At which biaxial strain in the (0001) plane does the volume per atom of Ti (hcp) come to 17.44 Å³, within 0.03 Å³? This is determined from MEAM calculations carried out in LAMMPS 22 Jul 2025. Within the present scheme, calculations are possible exclusively at -2.4, -1.6, -0.8 and 0 %.

The first run, at 0 %, gives 17.61 Å³. The current value is too high. It is known that stretching a crystal usually gives it more volume. The search therefore moves to -0.8 %, which yields 17.44 Å³. Since this is within the tolerance, the search terminates here, having required two runs.